This section looks for the biaxial strain in the (001) plane that gives NiPd3Si2Ge2 (Pm) a density of 8.34 g/cm³, allowing a tolerance of 0.01 g/cm³. The calculations were carried out with PBEsol in VASP 6.6.1. The calculations were limited to the settings -1, 0, +1 and +2 %. Any answer therefore refers to one of these values rather than to a point in between.

At 0 %, the first calculation gives 8.26 g/cm³. It is known that stretching a crystal usually lowers its density. As the result up to this point was too low, this pointed towards −1 %, which gave 8.34 g/cm³. This lies close enough to the target of 8.34 g/cm³, and the search was therefore stopped after two runs.